# Selection from crystals that contain platinum by longitudinal speed of sound

Calculations with MACE-MPA-0 in MACE are performed on one candidate at a time to find which of 10 crystals that contain platinum has a longitudinal speed of sound of 4.567 km/s, within 0.020 km/s.

The following table gives the mean atomic mass of every candidate, which is known in advance.

| candidate | structure | mean atomic mass (u) |
|---|---|---|
| Nb2FePt3 | R-3m | 137.82 |
| Pt3IrSi4 | I4mm | 111.22 |
| TaAlPt2 | P4/mmm | 149.52 |
| ZrPt7Si8 | Pm | 105.09 |
| InCuPt2 | P4/mmm | 142.13 |
| Ni5PtSi4Ge2 | Pm | 62.18 |
| Fe3NiPdPt | Amm2 | 87.95 |
| FeCoPt | C2/m | 103.29 |
| Co5Pt3SiGe3 | P3m1 | 93.82 |
| FeCoNi4Pt6 | I4/mmm | 126.67 |

Earlier results for crystals that contain platinum show that those with a higher mean atomic mass mostly have a lower longitudinal speed of sound. This trend was used to guide the choice of candidates. A value of 4.814 km/s is found for the first candidate, FeCoPt. The value is too high, and FeCoNi4Pt6, having a higher mean atomic mass of 126.67 u, is therefore examined. It gives 4.600 km/s. Linear estimation based on the previous two results points to a mean atomic mass of about 130.28 u. Accordingly, Nb2FePt3, with 137.82 u, is calculated next, giving 4.973 km/s. Against the expected trend, Nb2FePt3 gives a value further from the target. Evidently the mean atomic mass is not the sole factor, and further candidates are examined. To lower the result, a crystal with a higher mean atomic mass is selected: TaAlPt2 (149.52 u). Its calculation yields 4.567 km/s. The target of 4.567 km/s is reached within the tolerance, and the search was completed after four runs with this crystal.